We look for the thickness of a film with (110) faces at which the ionisation energy of InCuSe2 (I-42d) reaches 5.31 eV, within 0.01 eV, and answer this with PBEsol calculations in the unnamed code. At present the workflow accepts just the settings 4.1, 6.1, 8.2 and 10.2 Å.

The first run, at 10.2 Å, gives 5.01 eV. At the outermost setting the first run gives a value that is too low. The remaining candidates all lie on one side, and the next run, with 6.1 Å, gives 5.15 eV. The change goes the right way but does not reach the target yet. A run further on, at 4.1 Å, gives 5.31 eV. The result matches 5.31 eV within the tolerance, and the search stops after three runs.